## Finding the shear strain between [010] and [100] that gives ZrO2 (P2_1/c) a set mean nearest-neighbour distance

At which shear strain between [010] and [100] would the mean nearest-neighbour distance of ZrO2 (P2_1/c) come to 2.0776 Å, within 0.0007 Å? We answered this with PBEsol runs in VASP. The search was limited to the settings for which runs were possible, namely 0, +1.5, +3 and +4.5 %.

Starting at +3 %, we obtained 2.0796 Å.
The value was above the target, and the direction was not yet known, so we tried 0 % next. This gave 2.0842 Å.
Following a straight line through the previous two runs to about +4.3 %, we ran at the nearest setting, +4.5 %, and obtained 2.0760 Å.
No available setting reached the target of 2.0776 Å within the tolerance. It lay between the results for the neighbouring settings +3 % and +4.5 %, of which +4.5 % was closer at 2.0760 Å. Drawing a straight line between the two gave about +3.8 %.